**Pressure as a handle on the density of Li4SiSnP4 (Amm2)**

The goal is to find the pressure at which the density for Li4SiSnP4 (Amm2) comes to 3.243 g/cm³, within 0.030 g/cm³. I ran PBE calculations in CP2K 2026.2 at several settings. We can only run at 0, 3, 6 and 12 GPa, which means the closest match among those is the best we can report.

At 6 GPa, the first calculation comes out at 2.991 g/cm³. The value so far is too low. Since pressure raises the density, the next setting to try is 12 GPa, which gave 3.226 g/cm³. That sits within the tolerance of the target, so no further runs are needed. Total: two runs.